Which of the 13 crystals of space group R3m has an elastic constant C11 of 264 GPa? A result within 8 GPa is accepted, and the elastic constant C11 is obtained for each candidate separately from PET-MAD-S 1.6 calculations in UPET. Earlier calculations give the mean nearest-neighbour distance of the candidates, which is tabulated below.

```
candidate	mean nearest-neighbour distance (Å)
HfSiGe2	2.459
Al4SnC2	2.146
ZnPbSeS	2.521
NaAgBrF	2.551
HfSi4PbN8	1.869
CdSnBiSb	2.831
AlGa4As4N	2.292
MgPb3Te2Se2	3.038
ZnSnN2	2.039
In4Sb2PN	2.510
InCuAg2Au	2.778
CdSiAs2	2.406
Si12GeSn	2.372
```

Earlier results for crystals of space group R3m show a tendency for a larger mean nearest-neighbour distance to go with a lower elastic constant C11, and this tendency guides the search.

A first calculation is made for CdSnBiSb, giving 66 GPa. As the result is too low, Al4SnC2 is taken next, its mean nearest-neighbour distance of 2.146 Å being smaller. The calculation gives 192 GPa. The value lies below the target. A candidate with a smaller mean nearest-neighbour distance is therefore needed, and HfSi4PbN8, with 1.869 Å, is calculated, giving 399 GPa. From a linear estimate based on the last two results, the target should be met at a mean nearest-neighbour distance near 2.050 Å. The closest candidate left is ZnSnN2, with 2.039 Å, for which 264 GPa is obtained. The search is concluded here, as this crystal gives the required value.